We seek a crystal with a substitution energy of 4.96 eV, within 0.20 eV, among 11 point defects in crystals that contain yttrium. Each candidate is calculated in turn with HSE06, using the unnamed plane-wave code. Earlier calculations give the change in volume per atom of each candidate. The values are listed below.

| candidate | crystal structure | defect | change in volume (%) |
|---|---|---|---|
| Y2CN2O2 | P6_3/mmc | Si-doped, cell of 42 atoms | 1.8 |
| YB4 | P4/mbm | Ga-doped, cell of 40 atoms | 4.2 |
| YSi2 | I4_1/amd | La-doped, cell of 30 atoms | 1.2 |
| Y3SnC | Pm-3m | O-doped, cell of 35 atoms | -1.1 |
| Y4TaN5 | I4 | O-doped, cell of 40 atoms | -0.6 |
| BaY2O4 | spinel | Ca-doped, cell of 56 atoms | -1.3 |
| Y2CS | R-3m | Si-doped, cell of 28 atoms | 3.6 |
| Y5Si3 | P6_3/mcm | As-doped, cell of 32 atoms | -0.3 |
| Y2C3N6 | C2/m | Ga-doped, cell of 33 atoms | 2.2 |
| Y4ScAs5 | I4/m | Ti-doped, cell of 40 atoms | -1.1 |
| Y2Si2O7 | P2_1/m | S-doped, cell of 44 atoms | 2.2 |

For point defects in crystals that contain yttrium, those with a larger change in volume per atom have mostly shown a higher substitution energy in earlier results. The choice of the next candidate follows this pattern.

First, Ca-doped BaY2O4 is examined. Its substitution energy is -0.43 eV. This result is too low. A crystal with a larger change in volume per atom is taken next. This is Ga-doped Y2C3N6, with a change in volume per atom of 2.2 %, and it gives 3.87 eV. The last two results define a straight line that meets the target at a change in volume per atom near 3.1 %. The candidate Si-doped Y2CS, with 3.6 %, comes closest. The calculation gives 0.69 eV. For Si-doped Y2CS, the value moved the wrong way. The change in volume per atom alone does not determine the result. Further candidates are examined. Since the result is too low, a candidate with a larger change in volume per atom is chosen. Ga-doped YB4 has a change in volume per atom of 4.2 % and gives 5.08 eV. This crystal meets the target of 4.96 eV within the tolerance. Four runs were needed in total.